# How the uniaxial strain along z was adjusted to set the energy above the undeformed crystal of Zr (hcp)

For Zr (hcp), we looked for the uniaxial strain along z at which the energy above the undeformed crystal was 7.8 meV/atom, give or take 0.6 meV/atom. We ran r2SCAN in the unnamed plane-wave code at one setting after another. We restricted ourselves to -3, -2.5, -2, -1.5, -1 and -0.5 %, because no calculations could be carried out at any other setting.

At -0.5 %, the first calculation gave 0.3 meV/atom.

We were too low at this stage. Since the energy rises as the crystal is deformed further, we moved to -1.5 %, on the side that should correct this. That run gave 2.9 meV/atom.

That step was in the right direction but too short, so we continued to -2 %. It gave 5.2 meV/atom.

The value moved toward the target but did not reach it. We went further to -2.5 %, which gave 8.1 meV/atom.

The value lay within the tolerance, and the search was complete after four runs.